### Which biaxial strain in the (001) plane gives HfTiO4 (I-4m2) the wanted density

For HfTiO4 (I-4m2), we vary the biaxial strain in the (001) plane and calculate the density with PET-OMat-S in UPET 0.3.1 until it meets 6.26 g/cm³, within 0.01 g/cm³. For this question, the workflow performs runs at -1, 0, +1 and +2 % and at no intermediate setting.

The search begins at 0 %, with a result of 6.21 g/cm³. The current result is too low, and stretching a crystal usually lowers its density. The next run therefore uses −1 % and yields 6.25 g/cm³. The result matches the target of 6.26 g/cm³ within the tolerance, and the search stops after two runs.